Selecting from crystals that contain magnesium by density

Given 11 crystals that contain magnesium, we look for one whose density equals 6.900 g/cm³ within 0.200 g/cm³, calculating candidates one by one with PBEsol in VASP. Known values of the mean atomic mass for the candidates are as follows.

| candidate | structure | mean atomic mass (u) |
|---|---|---|
| MgTiAlInN4 | P3m1 | 33.8 |
| Mg3Hg3Se2S4 | Cm | 80.1 |
| Mg3Zn2HgO6 | Cm | 41.7 |
| MgCdSeS | Pmm2 | 61.9 |
| MgAg3 | I4/mmm | 87.0 |
| Mg3Au | P-6m2 | 67.5 |
| MgMnO2 | P4/mmm | 27.8 |
| MgScAu2 | Heusler | 115.8 |
| Li3Mg2AgC4O12 | P1 | 19.0 |
| Mg3CdF8 | Cmcm | 28.1 |
| Mg3Ag13 | P4mm | 92.2 |

Earlier results for crystals that contain magnesium show that those with a higher mean atomic mass mostly have a higher density. This guides the choice of the next candidate.

Start with MgTiAlInN4. The result is 4.666 g/cm³. This is too low, so a crystal with a higher mean atomic mass is tried next: Mg3Au, whose mean atomic mass is 67.5 u. It gives 5.484 g/cm³. From the last two results, a linear estimate gives a mean atomic mass of roughly 125.8 u. Among the candidates left, MgScAu2 is nearest with 115.8 u. The result is 10.680 g/cm³. A linear estimate based on the last two runs points to a mean atomic mass of about 80.7 u. Mg3Hg3Se2S4, at 80.1 u, is the nearest remaining choice and gives 6.364 g/cm³. The line through the two most recent results reaches the target near a mean atomic mass of 84.5 u. We take MgAg3 (87.0 u) and obtain 8.521 g/cm³. After five runs, the interval for mean atomic mass has narrowed to 80.1 u to 87.0 u. This follows from the results and from the rule used to choose each candidate. Since no untried candidate lies in the interval, no further run is made. The closest value found was 6.364 g/cm³, obtained for Mg3Hg3Se2S4.